We have 9 films with (100) faces. We want one with an ionisation energy of 3.44 eV, give or take 0.09 eV. Each candidate is calculated in turn with PBEsol in VASP. The following table lists the band gap of the candidates. All values come from earlier calculations.

| candidate | crystal structure | film | band gap (eV) |
|---|---|---|---|
| BiVO4(100) | I4_1/amd | 3.7 Å | 3.231 |
| Sc5InN6(100) | C2/m | 9.6 Å | 0.560 |
| GaInAs2(100) | Pmn2_1 | 4.2 Å | 1.526 |
| LaGaO3(100) | Pnma | 5.5 Å | 2.819 |
| Al2GaP3(100) | I-4m2 | 3.9 Å | 2.096 |
| Ga2In3Sb5(100) | C2 | 10.1 Å | 0.781 |
| Al3AsP2(100) | Imm2 | 3.9 Å | 2.090 |
| SiGeSn(100) | Imm2 | 8.3 Å, H-capped | 0.687 |
| Si2CN4(100) | Aea2 | 11.0 Å | 3.708 |

For films with (100) faces, band gap and ionisation energy tend to rise together. A larger band gap mostly means a higher ionisation energy. This trend steers the search.

1. We calculate Si2CN4(100) first. Its ionisation energy is 6.61 eV.
2. Too high. The next choice is Sc5InN6(100), whose band gap is smaller, at 0.560 eV. Its result is 3.50 eV.

This is the crystal we wanted. No further candidates are needed.